**Search among crystals of two elements for a given band gap**

This experiment searches 9 crystals of two elements for a band gap of 1.006 eV, with a tolerance of 0.070 eV. The band gap of each candidate is obtained separately with rSCAN in Quantum ESPRESSO. The crystal structures had been relaxed beforehand with PBE.

For each candidate the mean atomic mass is known in advance. The table gives these values.

```
candidate  structure  mean atomic mass (u)
Si3N4         P6_3/m                 20.04
HfSi            Cmmm                103.29
CdS        NiAs type                 72.23
TaSi            Cmmm                104.52
NiPd       CsCl type                 82.56
Ta2O5         I4/mmm                 63.13
Cs2S3         Cmc2_1                 72.40
NiO        rock salt                 37.35
CuO        rock salt                 39.77
```

Within crystals of two elements, the mean atomic mass and the band gap have so far tended to move in opposite directions, those with a higher mean atomic mass mostly having a smaller band gap. This informs the selection.

The search starts with TaSi, which gives 0.000 eV. Below target. Next: NiPd, lower mean atomic mass (82.56 u). Result: 0.000 eV. The result falls short of the target. The next candidate therefore has a lower mean atomic mass: Ta2O5 (63.13 u), which gives 1.745 eV. A straight line through the last two results puts the target at a mean atomic mass of about 71.36 u. Of the remaining candidates, CdS (72.23 u) comes nearest, and it gives 0.904 eV. Search concluded without a match. On the results so far and the selection rule, the sought crystal should have a mean atomic mass between 63.13 u and 72.23 u, yet none of the remaining candidates falls within that interval. The closest value obtained was that of CdS, at 0.904 eV.